The question is which biaxial strain in the (001) plane brings the density of V4GaS8 (F-43m) to 3.98 g/cm³, with a tolerance of 0.01 g/cm³. It is answered with r2SCAN calculations in VASP 6.6.1. No runs can be made at settings other than -1.5, -0.75, 0, +0.75 and +1.5 %.

At 0 %, the first calculation gives 3.94 g/cm³. The last result is too low. Given that stretching a crystal usually lowers its density, the search moves to -1.5 %. This setting yields 4.01 g/cm³. A linear estimate based on the last two runs gives roughly -0.86 %. The next run uses -0.75 %, nearest to that, and yields 3.97 g/cm³. With this result the target of 3.98 g/cm³ is met within the tolerance, after three runs in total.